Out of 15 crystals that contain oxygen, we wanted the one whose density is 6.578 g/cm³, give or take 0.200 g/cm³. Each candidate was calculated in turn with PET-OMat-S+D3(BJ), using UPET. What we did know from the start is the mean atomic mass of each crystal:

| candidate | structure | mean atomic mass (u) |
|---|---|---|
| ZnHgO2 | P3m1 | 74.49 |
| TiGeO4 | Pmn2_1 | 30.75 |
| NbGaO4 | I-4m2 | 37.77 |
| Cs2BiPO4 | C2 | 71.22 |
| MgO | zinc blende | 20.15 |
| ZrHfSi2O8 | I-4m2 | 37.82 |
| ZrHfO4 | I4_1/a | 55.62 |
| MnH4SCl2O | C2 | 19.77 |
| VOF3 | Pnc2 | 24.79 |
| Bi2SeO2 | I4/mmm | 105.79 |
| SnO2 | rutile | 50.24 |
| SrZnO2 | Pnma | 46.25 |
| HfSiO4 | Cmmm | 45.10 |
| Sc2AlBiO6 | R3 | 42.19 |
| Mg3ZnO4 | Pm-3m | 25.29 |

For crystals that contain oxygen, earlier results suggest a trend: the mean atomic mass and the density tend to rise together, so those with a higher mean atomic mass mostly have a higher density. This guides which one to pick. The first candidate is ZrHfO4, and its density comes out at 8.273 g/cm³. This is more than the target, which points toward a lower mean atomic mass. NbGaO4, with 37.77 u, gives 4.993 g/cm³. Drawing a straight line through the last two points, the target should lie near a mean atomic mass of 46.40 u. The closest remaining candidate is SrZnO2 at 46.25 u, which gives 5.540 g/cm³. The value is too low. Going to a higher mean atomic mass leads to SnO2 at 50.24 u, which gives 6.717 g/cm³. This is close enough to the target of 6.578 g/cm³, so the search ends here, after four runs.